The aim was to find the pressure at which InAlSb2 (R3m) attained a band gap of 0.32 eV within 0.01 eV. Calculations were performed with PBE in VASP 6.6.1. Only the settings 0, 0.5, 1, 1.5 and 2 GPa were available for the calculations.

The starting point was 1.5 GPa, with a result of 0.38 eV. The value so far was too high, so a second calculation was performed at 0.5 GPa to determine the direction. This gave 0.25 eV.

A linear estimate from the last two runs placed the target near 1.04 GPa. The run at 1 GPa, the closest available setting, yielded 0.32 eV. With this value within the tolerance, the search ended.